The aim of this numerical experiment is to find the biaxial strain in the (0001) plane at which the mean nearest-neighbour distance of AlGaAsN (P3m1) reaches 2.0715 Å, within 0.0010 Å, using PBE calculations in VASP. Only the settings -1, 0, +1 and +2 % are admissible in the runs, which means that the search proceeds over these values alone.

We begin at 0 %, where the calculation yields 2.0774 Å. As the current result is too high and stretching a crystal usually moves its atoms apart, the search continues on the side this indicates, with −1 %. That run gives 2.0714 Å.

This lies within the tolerance around the target of 2.0715 Å, so the search ends here after two runs. Interpolation between the results places the exact value of 2.0715 Å at about −0.98 %.